### Screening crystals of space group P4_2/mnm for a wanted shear modulus

Search over 10 crystals of space group P4_2/mnm for a shear modulus of 224.83 GPa within 4.00 GPa. Method: r2SCAN in the unnamed code, one candidate per run.

Known mean nearest-neighbour distances of the candidates, from earlier calculations:

```
candidate,mean nearest-neighbour distance (Å)
Ga2MoO6,1.9218
TiO2,1.9479
ZnO,1.9385
ZrO2,2.1049
MgO,1.9511
Al2MoO6,1.8876
In2MoO6,1.9663
SiO2,1.7601
GeO2,1.8771
SnO2,2.0590
```

In earlier results for crystals of space group P4_2/mnm, mean nearest-neighbour distances and shear moduli mostly move in opposite directions, a larger mean nearest-neighbour distance going with a lower shear modulus. This guides the choice.

The first candidate is MgO, with a shear modulus of 40.68 GPa. Too low. Next is SiO2, whose mean nearest-neighbour distance is smaller (1.7601 Å). Result: 226.56 GPa. So this crystal is the one sought.